## Matching a wanted density of states near the Fermi level among crystals of space group Imm2

The task is to find, among 10 crystals of space group Imm2, a crystal whose density of states near the Fermi level is 0.72 states/eV per atom to within 0.01 states/eV per atom. Each candidate is calculated in turn with LDA, using CP2K. The table below lists the volume per atom of every candidate, taken from earlier calculations.

| candidate | volume per atom (Å³) |
|---|---|
| Cd2SnSeS2 | 21.4 |
| AlB3As2N2 | 14.5 |
| Si2SnC3 | 13.7 |
| Ti2VMoN2 | 11.4 |
| AlIn2As2N | 20.6 |
| Zn2SnSeS2 | 18.7 |
| Si3Sn2 | 24.4 |
| Si2GeSn2 | 24.9 |
| GeSn | 27.3 |
| ScB3N4 | 9.9 |

We can guide the search with a trend seen in earlier results for crystals of space group Imm2: where the volume per atom is larger, the density of states near the Fermi level is mostly lower.

Our first choice is AlB3As2N2. Its density of states near the Fermi level is 0.04 states/eV per atom. The result lies below the target. Following the rule of thumb, we pick a crystal whose volume per atom is smaller, namely Ti2VMoN2 (11.4 Å³), and obtain 0.72 states/eV per atom. This matches the target of 0.72 states/eV per atom, so the search stops after two runs.